Which of the crystals of three elements has the Debye temperature we want

The task is to find, among 11 crystals of three elements, one with a Debye temperature of 345 K, give or take 10 K. Candidates are calculated one by one with HSE06 in the unnamed code. Previous calculations supply the volume per atom of all the candidates, gathered in the table below.

```
candidate  structure  volume per atom (Å³)
YTaO4         Cmc2_1                 13.17
NbRuMo2       P4/mmm                 15.41
Nb4CN3          Fmm2                 10.80
CdRe3Ge2      P6/mmm                 17.76
Ta3WN4         P-6m2                 10.50
MgZnO2          P3m1                 11.87
V2FeW        Heusler                 12.91
Mg3ZnSi2       Pn-3m                 20.24
NbVMo2         F-43m                 15.27
Ta6RhIr         Pm-3                 16.91
SrPdGe3         I4mm                 20.63
```

Previous results for crystals of three elements suggest a useful rule: where the volume per atom is larger, the Debye temperature is mostly lower. The search makes use of this.

Beginning with MgZnO2, we obtain a Debye temperature of 499 K.

To bring the value down, the next choice has a larger volume per atom: NbRuMo2, at 15.41 Å³, giving 415 K.

Joining the last two results with a straight line gives a volume per atom of about 18.36 Å³ for the target, and among the remaining crystals CdRe3Ge2 (17.76 Å³) lies nearest. Its result is 343 K.

This is the crystal being sought, so the search ends here.